Candidates: 12 crystals of three elements. The volume per atom of each is calculated in turn with vdW-DF-cx in SIESTA until one reaches 10.305 Å³ within 0.500 Å³. Known mean atomic mass for all candidates:

| candidate | structure | mean atomic mass (u) |
|---|---|---|
| Cr4Te3Se | P4mm | 83.72 |
| Ga4SiPb | R3m | 85.70 |
| LiGa2Rh | Heusler | 62.32 |
| LiLuCu2 | Heusler | 77.25 |
| TaMo5N6 | P-6m2 | 62.06 |
| Zr2CN | P4/mmm | 52.12 |
| CsAgF3 | I4/mcm | 59.55 |
| TiCo2Sn | Heusler | 71.11 |
| CoNiSn8 | C222 | 106.73 |
| Li2CuP | Heusler | 27.10 |
| Li5NbO5 | C2/m | 18.87 |
| Ni3Cu3Sn2 | Amm2 | 75.52 |

For crystals of three elements, earlier results show that those with a higher mean atomic mass mostly have a larger volume per atom. The next candidate is chosen on this basis. Starting with CoNiSn8, the calculated volume per atom is 22.637 Å³. The last value is too high. Moving to a lower mean atomic mass, the next candidate is Zr2CN, with 52.12 u. It gives 12.391 Å³. Since the value exceeds the target, Li2CuP is chosen next for its lower mean atomic mass of 27.10 u. Result: 12.457 Å³. The rule of thumb fails for Li2CuP, whose result moved away from the target. The mean atomic mass is not the sole influence. Further candidates follow. Since the value exceeds the target, Li5NbO5 is chosen next for its lower mean atomic mass of 18.87 u. Result: 9.940 Å³. This is the crystal sought, and the search ends.